**Matching a target density within crystals of three elements**

We ask which of 8 crystals of three elements has a density of 8.20 g/cm³, within 0.30 g/cm³, and calculate the density one candidate at a time with r2SCAN in VASP 6.6.1. Each candidate comes with a known mean atomic mass, listed below.

<table>
<tr><th>candidate</th><th>structure</th><th>mean atomic mass (u)</th></tr>
<tr><td>TaNbN2</td><td>P2/m</td><td>75.47</td></tr>
<tr><td>HfNbC2</td><td>P-6m2</td><td>73.85</td></tr>
<tr><td>HfTeS</td><td>R3m</td><td>112.72</td></tr>
<tr><td>NbRuAs</td><td>half-Heusler</td><td>89.63</td></tr>
<tr><td>KSbF6</td><td>Fm-3m</td><td>34.36</td></tr>
<tr><td>AlGa2P3</td><td>Cc</td><td>43.23</td></tr>
<tr><td>NbIr6Mo</td><td>P-6m2</td><td>167.77</td></tr>
<tr><td>TiMo3N4</td><td>P2/m</td><td>48.97</td></tr>
</table>

The choice follows a trend in earlier results for crystals of three elements: a higher mean atomic mass usually comes with a higher density.

The first candidate is KSbF6, and its density comes out as 2.49 g/cm³. Since the value lies below the target, we choose a higher mean atomic mass and calculate NbRuAs (89.63 u), which gives 8.54 g/cm³. A linear estimate from the last two results suggests a mean atomic mass of about 86.52 u. Among those left, TaNbN2 is closest with 75.47 u. Its result is 11.62 g/cm³. Contrary to the rule of thumb, TaNbN2 takes the value further from the target. The mean atomic mass alone does not decide the outcome, and we continue. Since the value lies above the target, we choose a lower mean atomic mass and calculate TiMo3N4 (48.97 u), which gives 8.21 g/cm³. It is the crystal the search is after, so no further candidate is checked.